**Pt3TeSe3S2 (single layer): biaxial strain in its plane required for a given mean nearest-neighbour distance**

Problem: at which biaxial strain in its plane does the mean nearest-neighbour distance of Pt3TeSe3S2 (single layer) reach 2.4572 Å, within 0.0010 Å? Calculations with LDA in Quantum ESPRESSO answer this. Admissible settings: -2, -1, 0, +1 and +2 %. No intermediate values can be computed.

First run: −2 %, result 2.4282 Å.

The last result is too low, and stretching a crystal usually moves its atoms apart. Accordingly, −1 % is tried next. It yields 2.4348 Å.

A straight line through the last two runs reaches the target at about +2.4 %. The nearest available setting is +2 %, which gives 2.4575 Å.

The deviation from the target 2.4572 Å is within the tolerance. The search ends here.

The table below collects every run described so far, in the sequence in which they were performed.

```
strain (%)  mean nearest-neighbour distance (Å)
−2                                       2.4282
−1                                       2.4348
2                                        2.4575
```